Matching a wanted minimum direct gap across crystals that contain sulfur

Sought among 11 crystals that contain sulfur: a minimum direct gap of 3.155 eV, within 0.060 eV. Candidates are calculated one at a time with PBEsol in VASP. Prior structure relaxation: PBE. The candidates with their known mean atomic mass:

```
candidate         mean atomic mass (u)
Ba2ScTaS6 (R-3)                     69
InCuGeS4 (I-4)                      54
Al2S3 (P6_1)                        30
HfSn3S8 (R-3m)                      66
Li3PSe2S2 (Fmm2)                    34
ZnPbSeS (P3m1)                      96
Ti4SN4O (Cm)                        30
GaAuS3 (C2/c)                       73
Zn5TeS4 (I-4m2)                     58
MgZn2S3 (Pmm2)                      42
MgHgS2 (Cm)                         72
```

For crystals that contain sulfur, earlier results link a higher mean atomic mass mostly to a smaller minimum direct gap. The choice of candidates follows this. First candidate: InCuGeS4, 1.054 eV. Since the target is undershot, the next candidate is Al2S3, whose mean atomic mass is lower at 30 u, and it returns 3.170 eV. This crystal is the one looked for, and the search ends here.